At which biaxial strain in the (0001) plane does the density of HfMo3N4 (P-3m1) come to 10.867 g/cm³? The answer is found by calculations with PBEsol in VASP 6.6.1. A deviation of up to 0.040 g/cm³ is accepted. Runs are possible only at the following settings: -4.5, -3, -1.5 and 0 %.

The search starts at −4.5 %. The result is 11.352 g/cm³. The current value is too high. It is known that stretching a crystal usually lowers its density. The search therefore moves to −3 %, which gives 11.098 g/cm³. A linear estimate from the last two runs puts the target near −1.6 %. The closest setting that can be used is −1.5 %. It gives 10.853 g/cm³. The result matches the target of 10.867 g/cm³ within the tolerance. No further runs are needed.